The question is at which shear strain between [100] and [001] the mean nearest-neighbour distance of NbAs (I4_1md) reaches 2.567 Å, within 0.001 Å. We answer it with LDA calculations in the unnamed code. For this question, the choice is limited to 0, +1.8, +3.6 and +5.4 %, since those are the only settings at which runs are possible.

The first run, at 0 %, gives 2.588 Å.

Starting from an extreme setting, the first result was too high. Settings on that side are exhausted by definition, so we move inward to +3.6 %. The result there is 2.575 Å.

A linear estimate from the last two runs puts the target near +5.8 %. We run at +5.4 %, the closest available setting, and get 2.567 Å.

This is acceptably close to the target of 2.567 Å, so the search is complete.